This search looks for a crystal with a formation energy of -1.63 eV/atom, within 0.06 eV/atom, among 11 crystals of space group Fm-3m. Each candidate is calculated separately with HSE06 as implemented in VASP 6.6.1. The volume per atom of each candidate is known from earlier calculations and is listed below.

```
candidate,volume per atom (Å³)
Ba2TiPbO6,13.96
Sr2LuFeO6,12.70
Ca6SiSnO2,21.74
ScTaPb2O6,13.44
Ba2TaAlO6,12.59
Ca2RuBiO6,14.25
BaGe2PbO6,11.58
Ba2LuRuO6,14.19
ScTaSn2O6,13.28
Ba2TiNbO6,13.09
Ca2NbAlO6,11.22
```

Earlier results for crystals of space group Fm-3m show that those with a larger volume per atom mostly have a higher formation energy. This guides the choice of candidates. Starting with Ba2TaAlO6, the calculated formation energy is -3.15 eV/atom. With the value too low, the next choice is Ca2RuBiO6, whose volume per atom of 14.25 Å³ is larger. The calculation gives -1.66 eV/atom. The result agrees with the target of -1.63 eV/atom within the tolerance, and this crystal is therefore the one that was sought.